Using PBEsol in VASP 6.6.1, I search for the biaxial strain in the (001) plane at which the strain normal to the plane of Sc2Si2O7 (C2/m) equals 2.077 %, within 0.200 %. I can only run the calculation at the following settings: -2, -1, +1 and +2 %.

A run at -1 % comes first, and it yields 1.025 %. My result is too low at this point. Since a crystal that is stretched in a plane usually gets thinner across it, the next setting should be -2 %. It gives 2.060 %. The result is close enough to the target, so I end the search after two runs.